At which share of K replaced by Na does the volume per atom of K2Se (antifluorite) reach 31.2 Å³, within 0.4 Å³? Calculations with SevenNet-l3i5+D3(BJ) in SevenNet are used to find it. The available settings are 0, 25, 50 and 75 %, and runs at any other setting are not possible.

A first calculation at 25 % yields 33.9 Å³. Since one run cannot show the direction, and the value is above the target, the next run is at 75 %. It yields 28.1 Å³. From the last two runs, a linear estimate gives roughly 48 %. The closest setting that can be used is 50 %. It yields 31.3 Å³. This meets the target: 50 % gives 31.3 Å³.

All runs described above are listed below in the order in which they were made.

| share replaced (%) | volume per atom (Å³) |
|---|---|
| 25 | 33.9 |
| 75 | 28.1 |
| 50 | 31.3 |